## Tuning the mean nearest-neighbour distance of GeSe (single layer) by biaxial strain in its plane

For GeSe (single layer), we want the biaxial strain in its plane at which its mean nearest-neighbour distance equals 2.528 Å within 0.001 Å. Runs with r2SCAN in GPAW settle this. Calculations were possible only at -1, -0.5, 0, +0.5 and +1 %.

The first run, at 0 %, gives 2.533 Å.

The value so far is too high. Since stretching a crystal usually moves its atoms apart, the next setting should lie on the side that corrects this, so we try -0.5 %, which gives 2.528 Å.

With this result inside the tolerance, we can stop the search.